**Control of the change in volume per atom of LaCoO3 (cubic perovskite) by pressure**

r2SCAN calculations with VASP locate the pressure giving LaCoO3 (cubic perovskite) a change in volume per atom of -5.6 % (tolerance 0.2 %). Calculations are available only at 2.5, 5, 7.5 and 10 GPa.

The run at 5 GPa returns -2.3 %.

Since the result is too high and a single run fixes no direction, 10 GPa is tried next and gives -5.7 %.

The result lies within tolerance, so the search stops after two runs.

By interpolation, the value -5.6 % itself corresponds to about 9.85 GPa.